**The entropy at 298 K across crystals that contain iron: finding a match**

In this exercise we look among 10 crystals that contain iron for one with an entropy at 298 K of 20.6 J/(K·mol of atoms), within 0.5 J/(K·mol of atoms). The entropy at 298 K is calculated for one candidate at a time with PET-OMAD-S in UPET 0.3.1.

To guide the choice, the table below lists the mean atomic mass of each candidate, which is already known.

| candidate | structure | mean atomic mass (u) |
|---|---|---|
| Mn3Fe | Cu3Au type | 55 |
| Zr2Fe | I4/mcm | 79 |
| VAlFe2 | Heusler | 47 |
| FeS2 | Pa-3 | 40 |
| TaFeSb | half-Heusler | 120 |
| Mg2FeH6 | Fm-3m | 12 |
| MnFe | P4/mmm | 55 |
| FeW2B2 | Immm | 89 |
| FeSi | CsCl type | 42 |
| Nb3VFe4Sb4 | P-43m | 87 |

Earlier results for crystals that contain iron show that those with a higher mean atomic mass mostly have a higher entropy at 298 K, and we use this to guide the choice of candidates.

The first candidate is FeS2, and the calculation gives 17.5 J/(K·mol of atoms).

Too low. A crystal with a higher mean atomic mass should bring us closer, so we try Mn3Fe with 55 u, which gives 27.5 J/(K·mol of atoms).

From the last two results, a linear estimate gives a mean atomic mass of roughly 45 u. Among the candidates left, VAlFe2 is nearest with 47 u. The result is 20.8 J/(K·mol of atoms).

This crystal is therefore the one we were looking for, and the search ends here.